## Searching films that contain tungsten for a given work function

Consider 11 films that contain tungsten. Using PBEsol in GPAW, we calculate the work function candidate by candidate until one reaches 4.35 eV within 0.03 eV. The mean nearest-neighbour distance of every candidate is already known from earlier calculations, and the values are collected in the following table.

| candidate | crystal structure | film | mean nearest-neighbour distance (Å) |
|---|---|---|---|
| NbW2Mo4(0001) | – | 13 Å, Nb at the surface | 2.633 |
| CoW2B2(100) | Immm | 7.9 Å | 2.054 |
| WSiGe(110) | I4mm | 9.2 Å | 2.547 |
| NbW2Mo2(100) | – | 13 Å, Nb at the surface | 2.661 |
| VW2Si6(010) | Immm | 7.8 Å | 2.516 |
| W2MoSi6(100) | C2/m | 3.9 Å | 2.501 |
| TaWSi4(010) | Cmmm | 12.0 Å | 2.565 |
| W3Mo2(110) | C2/m | 4.2 Å | 2.467 |
| W2Mo(001) | – | 14 Å, W at the surface | 2.674 |
| Rb2WCl6(111) | Fm-3m | 22.7 Å | 2.602 |
| V2W3(110) | C2/m | 4.1 Å | 2.385 |

Earlier results for films that contain tungsten show that mean nearest-neighbour distance and work function mostly move in opposite directions, so that a larger mean nearest-neighbour distance tends to go with a smaller value of work function. We use this to guide the choice among the candidates. First we calculate NbW2Mo4(0001) and obtain a work function of 3.55 eV. That falls short, so we pick a candidate with a smaller mean nearest-neighbour distance, namely V2W3(110) (2.385 Å), which yields 4.48 eV. From a linear estimate through the last two results, the target should lie at a mean nearest-neighbour distance near 2.420 Å. Of the candidates still open, W3Mo2(110) at 2.467 Å is nearest. It gives 4.35 eV. The result meets the condition, so this is the crystal sought, found after three runs.